Runs with PBE+D2 in Quantum ESPRESSO 7.5 determine at which pressure the volume per atom of Ni2SbAs (P-6m2) equals 15.611 Å³, within 0.040 Å³. For this question, the workflow performs runs at 0, 2, 4 and 8 GPa and at no intermediate setting.

We start at 2 GPa and obtain 15.404 Å³. The value so far is too low. Since pressure lowers the volume per atom, the search moves to 0 GPa, which gives 15.633 Å³. This value falls within the tolerance, and the search concludes. Interpolated between the runs, exactly 15.611 Å³ lies at roughly 0.19 GPa.